# Crystals of space group I-4 with a given longitudinal speed of sound

Which of 13 crystals of space group I-4 has a longitudinal speed of sound of 5.7 km/s, within 0.2 km/s? The longitudinal speed of sound is calculated for one candidate at a time with MACE-MPA-0 in MACE 0.3.16. The table lists the mean nearest-neighbour distance of each candidate as obtained in earlier calculations.

```
candidate    mean nearest-neighbour distance (Å)
TiAlAgTe4                                  2.673
BeCd4Se5                                   2.472
AlAg2BS4                                   2.149
Na2GaInS4                                  2.452
ZrHfSiGeSe8                                2.467
HfGe2SnO8                                  1.851
AgSnBO4                                    1.688
HfSnS4                                     2.411
SiGeS4                                     2.169
ZnAg2SiSe4                                 2.430
AlGaAg2S4                                  2.360
AlCdCuHgSe4                                2.506
Zn2AlPN4                                   1.796
```

For crystals of space group I-4, earlier results indicate that the longitudinal speed of sound mostly falls as the mean nearest-neighbour distance rises: a larger mean nearest-neighbour distance usually means a lower longitudinal speed of sound. This informs the selection.

ZnAg2SiSe4 is taken first and gives 3.6 km/s.

Since the value is too low, HfGe2SnO8 follows, with its smaller mean nearest-neighbour distance of 1.851 Å. The result is 6.3 km/s.

To lower the result, AlAg2BS4, with a larger mean nearest-neighbour distance of 2.149 Å, is calculated next: 5.0 km/s.

The results so far and the search rule place the sought crystal at a mean nearest-neighbour distance between 1.851 Å and 2.149 Å, but none of the remaining candidates falls in this range. The closest result, 6.3 km/s, was obtained for HfGe2SnO8.